**Finding a crystal with a chosen band gap among crystals of three elements**

Using PBE0 in VASP, we calculate the band gap of 10 crystals of three elements, one at a time, until we find one at 2.7 eV within 0.2 eV. For the geometry, we relied on structures that had already been relaxed with LDA. The table below lists the mean atomic mass of each candidate, which is already known.

| candidate | structure | mean atomic mass (u) |
|---|---|---|
| ScTaO4 | I-4m2 | 48.32 |
| GaIn2P3 | Imm2 | 65.38 |
| GaIn2P3 | Cm | 65.38 |
| TiSi2O6 | C222 | 22.23 |
| NaCdP | P6_3mc | 55.46 |
| GaAl3N4 | P3m1 | 25.84 |
| Cd4Te3S | Pmm2 | 108.06 |
| TaSbO5 | Pm | 54.67 |
| GePbSe3 | Cm | 103.35 |
| ZnSiP2 | I-42d | 38.85 |

For crystals of three elements, earlier results point to an opposite trend: a higher mean atomic mass mostly means a smaller band gap. That trend guides our choice.

Our first calculation is for GaAl3N4, with a result of 5.6 eV. The result is above the target. We therefore move to a higher mean atomic mass and try GaIn2P3 (Imm2) (65.38 u), which gives 2.6 eV. This is the crystal that meets the target, found after two runs.